# Candidates among films that contain potassium for a wanted electron affinity

The question was which of these 12 films that contain potassium has an electron affinity of 1.5 eV, give or take 0.1 eV. I ran the candidates one by one with PBE in GPAW 26.7.0. The structures were relaxed with PBEsol before these calculations.

The table lists the band gap of every candidate. These values come from earlier calculations.

| candidate | crystal structure | film | band gap (eV) |
|---|---|---|---|
| KF(001) | rock salt | 21.2 Å | 5.027 |
| KNaSe(110) | half-Heusler | 12.9 Å | 1.855 |
| KMgAs(11-20) | P6_3mc | 6.7 Å | 0.716 |
| KCl(001) | rock salt | 9.4 Å | 4.926 |
| K2HfSb2S6(10-10) | P-3 | 17.6 Å | 1.631 |
| KBiS2(110) | P4/mmm | 11.8 Å | 0.149 |
| RbKCl2(11-20) | R-3m | 6.8 Å | 3.897 |
| KTlBr2(11-20) | P-3m1 | 4.5 Å | 3.401 |
| KNaF2(11-20) | R-3m | 8.7 Å | 4.755 |
| K2MgH2F2(001) | I4/mmm | 6.6 Å | 3.392 |
| K2SiF6(110) | Fm-3m | 11.5 Å | 6.641 |
| K3Sb(0001) | P6_3/mmc | 21.4 Å | 0.494 |

For films that contain potassium, earlier results show a clear trend. A larger band gap usually means a smaller electron affinity. So I picked candidates with that in mind.

The first run was for KTlBr2(11-20). It gave an electron affinity of 2.0 eV.

The value was too high, so the next candidate needed a larger band gap. KNaF2(11-20) has 4.755 eV. Its result was 1.0 eV.

From the last two results, a linear estimate suggests a band gap of about 4.078 eV. So I ran RbKCl2(11-20), whose band gap of 3.897 eV is closest. That gave 1.5 eV.

This one fits, so I stopped here.